We search 12 films with (11-20) faces for one with an electron affinity of 4.808 eV, within 0.060 eV. Each candidate is calculated separately with r2SCAN in VASP 6.6.1. The table lists the band gap of each candidate from earlier calculations.

| candidate | crystal structure | film | band gap (eV) |
|---|---|---|---|
| GaCuO2(11-20) | R-3m | 7.4 Å | 0.92 |
| ScGaCu2O4(11-20) | P-3m1 | 4.6 Å | 1.06 |
| AlSb(11-20) | wurtzite | 4.4 Å | 1.77 |
| InAs(11-20) | wurtzite | 6.4 Å | 1.33 |
| Ge4SnTe4Se(11-20) | R3m | 4.2 Å | 1.01 |
| CaBe2As2(11-20) | P-3m1 | 5.8 Å | 1.12 |
| B2PN(11-20) | R3m | 5.8 Å | 1.47 |
| Al4GaSb5(11-20) | R3m | 6.5 Å | 0.28 |
| ZnS(11-20) | R3m | 3.8 Å | 3.49 |
| Al2GaN3(11-20) | P-3m1 | 7.3 Å | 0.53 |
| ScBN2(11-20) | P3m1 | 6.1 Å | 1.51 |
| In3AsPN(11-20) | P3m1 | 7.9 Å | 0.84 |

We use a trend from earlier results for films with (11-20) faces: where the band gap is larger, the electron affinity is mostly smaller.

1. The first candidate is ZnS(11-20). Its electron affinity comes out as 2.910 eV.
2. Too low. Next is AlSb(11-20), whose band gap is smaller, at 1.77 eV. The result is 3.777 eV.
3. This is too low, so we pick a crystal with a smaller band gap: In3AsPN(11-20), at 0.84 eV. It gives 4.459 eV.
4. Fitting a straight line to the last two results points to about 0.36 eV in band gap. Among those left, Al4GaSb5(11-20) is nearest with 0.28 eV. Its result is 4.811 eV.

The result meets the target of 4.808 eV, so this is our crystal.